The question is at which biaxial strain in the (100) plane the density of states near the Fermi level of Sc2AlGa (Cmmm) reaches 0.657 states/eV per atom, within 0.005 states/eV per atom. I answered it with optB86b-vdW calculations in VASP. All geometries had been relaxed with PBE before I ran these calculations. I can only run the calculations at 0, +0.8, +1.6 and +2.4 %, so the answer has to come from one of those settings.

My first run was at 0 %, which gives 0.594 states/eV per atom. A run at one limit of the range gave a value that is too low. The search can only move inward from there. Next comes +1.6 %, with a result of 0.659 states/eV per atom. This is close enough to 0.657 states/eV per atom, so no further runs were needed. Between the runs, an interpolation puts exactly 0.657 states/eV per atom at about +1.551 %.